**Finding the share of Sn replaced by C for a target volume per atom in Si3Sn (P3)**

This search concerns Si3Sn (P3) and its volume per atom. The target is 20.0 Å³, with a tolerance of 0.4 Å³. The setting to vary is the share of Sn replaced by C, and the runs use PBE in Quantum ESPRESSO. We can run calculations at the following settings only: 0, 33.3, 66.7 and 100 %.

We begin with a run at 100 %. This gives 14.9 Å³. The first run was made at a setting at one end of the range, and its value was too low, so only settings on one side remain. The next run therefore uses 66.7 %, which gives 17.4 Å³. A straight line through the two latest runs suggests about 32 %. The run is made at 33.3 %, the closest available setting. It gives 20.2 Å³. This is within the tolerance of the target. The search stops here.